# Finding a crystal of the desired maximum atomic spin moment among crystals that contain platinum

In this section, 9 crystals that contain platinum were searched for one with a maximum atomic spin moment of 4.040 μB to within 0.100 μB. The runs were made one after another with r2SCAN in VASP. All structures used here had first been relaxed with PBE. The density of states near the Fermi level of each candidate was known from earlier calculations and is listed in the following table.

| candidate | structure | DOS within 0.2 eV of the Fermi level (states/eV per atom) |
|---|---|---|
| MnPtGe | P6_3/mmc | 0.4 |
| NiPt2Ru | P4/mmm | 1.1 |
| NiCu3Pt2 | P-3m1 | 0.6 |
| Fe4CoNi4Pt | Pm | 0.7 |
| VPt3 | Cu3Au type | 0.9 |
| MnGaNiPt | F-43m | 0.6 |
| MnFeNi4Pt2 | P-4m2 | 0.4 |
| MnAlPtSn | F-43m | 0.3 |
| LiFeNiPt | Pmmm | 0.6 |

Previous results had indicated that, among crystals that contain platinum, a higher density of states near the Fermi level usually meant a smaller maximum atomic spin moment, and candidates were chosen with this in view.

A first calculation, for LiFeNiPt, gave a maximum atomic spin moment of 3.268 μB. The result fell short of the target, and a candidate with a lower density of states near the Fermi level was chosen, MnPtGe at 0.4 states/eV per atom. This gave 4.003 μB. It was thus the crystal that had been looked for, with a result matching the target of 4.040 μB.